Finding the right share of In replaced by Ga for a target mean nearest-neighbour distance of BaNaIn3P4 (P-43m)

For BaNaIn3P4 (P-43m), which share of In replaced by Ga brings the mean nearest-neighbour distance to 2.56 Å, give or take 0.01 Å? We find out by running PET-MAD-S 1.6 in UPET 0.3.1. Keep in mind that the runs are limited to 0, 33.3, 66.7 and 100 %.

Starting at 33.3 %, we obtain 2.61 Å. Too high so far. A second run at 0 %, to learn the direction, gives 2.66 Å. A straight line through the last two runs reaches the target at about 67 %. The nearest available setting is 66.7 %, and it gives 2.59 Å. Drawing a straight line through the last two results, we expect the target at about 95 %. At 100 %, the nearest setting we can use, the result is 2.56 Å. That is within the tolerance, so the search ends here after four runs.